Screening crystals of space group C2/m for a target density

The target is a density of 9.11 g/cm³, within 0.10 g/cm³. There are 8 crystals of space group C2/m to choose from. Each is calculated in turn with HSE12s in the unnamed plane-wave code.

For each candidate, the known mean atomic mass is shown in the table.

| candidate | mean atomic mass (u) |
|---|---|
| TiAl5 | 30.46 |
| Al5Ag | 40.46 |
| CaCu2Sn2 | 80.92 |
| Al5Ni | 32.27 |
| GaWS4 | 63.63 |
| Al5Cu | 33.08 |
| AlWS4 | 56.51 |
| CaAu2Sn2 | 134.29 |

We choose candidates using a trend in earlier results for crystals of space group C2/m. In these, the density is mostly higher when the mean atomic mass is higher. We start with GaWS4, which gives 5.50 g/cm³. Since the value is too low, we move to a higher mean atomic mass. The candidate is CaAu2Sn2 (134.29 u), which gives 9.07 g/cm³. This matches the target of 9.11 g/cm³. The search stops with this crystal.